Which of 13 indium-doped crystals that contain oxygen reaches a change in volume per atom of 4.896 %, within 0.200 %? PBEsol calculations in VASP 6.6.1 test one candidate at a time.

The distance to the site's neighbours of every candidate is known from earlier calculations and listed below.

```json
[
  {"candidate": "SiGe3O8", "crystal structure": "C2", "defect": "In-doped, cell of 24 atoms", "mean distance to neighbours (Å)": 2.028},
  {"candidate": "MgZn5O6", "crystal structure": "P3m1", "defect": "In-doped, cell of 36 atoms", "mean distance to neighbours (Å)": 2.100},
  {"candidate": "SnSiO4", "crystal structure": "Cmmm", "defect": "In-doped, +1% biaxial strain in the (001) plane, cell of 24 atoms", "mean distance to neighbours (Å)": 2.104},
  {"candidate": "Ag5Pb2O6", "crystal structure": "P-31m", "defect": "In-doped, cell of 26 atoms", "mean distance to neighbours (Å)": 2.188},
  {"candidate": "PtRhO4", "crystal structure": "Cmmm", "defect": "In-doped, cell of 24 atoms", "mean distance to neighbours (Å)": 2.078},
  {"candidate": "ZnSnO3", "crystal structure": "C2/m", "defect": "In-doped, cell of 30 atoms", "mean distance to neighbours (Å)": 2.169},
  {"candidate": "RbKSn2O3", "crystal structure": "R-3m", "defect": "In-doped, cell of 28 atoms", "mean distance to neighbours (Å)": 2.100},
  {"candidate": "BaSrTi2O6", "crystal structure": "Amm2", "defect": "In-doped, cell of 30 atoms", "mean distance to neighbours (Å)": 2.115},
  {"candidate": "MgMnO3", "crystal structure": "R-3", "defect": "In-doped, cell of 40 atoms", "mean distance to neighbours (Å)": 2.164},
  {"candidate": "ZnAl2O4", "crystal structure": "Cmcm", "defect": "In-doped, cell of 42 atoms", "mean distance to neighbours (Å)": 2.255},
  {"candidate": "MgCd4O5", "crystal structure": "C2/m", "defect": "In-doped, cell of 30 atoms", "mean distance to neighbours (Å)": 2.222},
  {"candidate": "CoSnO2", "crystal structure": "R-3m", "defect": "In-doped, cell of 28 atoms", "mean distance to neighbours (Å)": 2.271},
  {"candidate": "Zn2SiO4", "crystal structure": "I-42d", "defect": "In-doped, cell of 28 atoms", "mean distance to neighbours (Å)": 2.037}
]
```

The choice is guided by earlier results for indium-doped crystals that contain oxygen: a larger distance to the site's neighbours has mostly come with a smaller change in volume per atom.

The first candidate, In-doped MgZn5O6, gives 2.291 %. To go up, the next choice is In-doped SiGe3O8, whose distance to the site's neighbours of 2.028 Å is smaller. It gives 4.947 %. This crystal is the one the search was looking for.